Candidates: 12 crystals that contain tin. The minimum direct gap of each is calculated in turn with BLYP in SIESTA 5.4.2 until one reaches 1.55 eV within 0.09 eV. Before these calculations, all structures had been relaxed with r2SCAN.

The mean atomic mass of each candidate is already known and is listed below.

```
candidate,mean atomic mass (u)
Si3SnO8 (Cmmm),27.6
SnC (P6_3mc),65.4
SnSiO4 (P-3m1),35.1
SnPb4Te3S2 (R-3m),139.4
Ca2SnO4 (Pbam),37.6
SnPbO3 (cubic perovskite),74.8
CsLaSn2O6 (P4/mmm),60.5
SrSn2PbO6 (P-6m2),62.8
Ti4PdPt3Sn4 (P-43m),113.2
Ba3TiSn2O9 (P4/mmm),56.1
HfSi2SnO8 (Imm2),40.1
CdSiGeSnO7 (P1),40.3
```

Guide for crystals that contain tin: a higher mean atomic mass mostly means a smaller minimum direct gap, according to earlier results.

Starting with SnC, the calculated minimum direct gap is 1.00 eV. The result is below the target, so the next candidate has a lower mean atomic mass: CdSiGeSnO7, at 40.3 u. It gives 2.49 eV. From a straight line through the two latest results, the target corresponds to a mean atomic mass of about 56.1 u. The next candidate is Ba3TiSn2O9, at 56.1 u, with a result of 1.48 eV. This is the crystal sought, and the search ends.